Which of the crystals of space group Cmcm has the maximum zone-centre phonon frequency without LO shift we want

Out of 16 crystals of space group Cmcm, we want the one with a maximum zone-centre phonon frequency without LO shift of 107.55 cm⁻¹, give or take 20.00 cm⁻¹. Each candidate gets its own PBEsol run in the unnamed plane-wave code. What we know going in is the mean atomic mass of every candidate:

```
candidate  mean atomic mass (u)
MgVO3                      24.6
Rb2PbO3                    71.0
BaZnSO                     62.7
VGa                        60.3
SrCuSeO                    61.5
ZrGe2                      78.8
TiSi2                      34.7
VSi2                       35.7
NiP                        44.8
FeCo3Ge                    61.1
RbAg2I3                   113.7
ScZnCu                     58.0
ZrCu2                      72.8
CoRu                       80.0
AgBi2                     175.3
CaCu2Sn2                   80.9
```

Earlier results for crystals of space group Cmcm show a pattern. Those with a higher mean atomic mass mostly have a lower maximum zone-centre phonon frequency without LO shift. We use that to pick the next candidate.

The first run is BaZnSO, and it gives 599.58 cm⁻¹. The value is too high, so we move to a higher mean atomic mass. We take RbAg2I3 (113.7 u) and get 158.95 cm⁻¹. That's above the target. We go for a higher mean atomic mass: AgBi2, with 175.3 u. Result: 107.17 cm⁻¹. That is close enough to 107.55 cm⁻¹. We are done after three runs.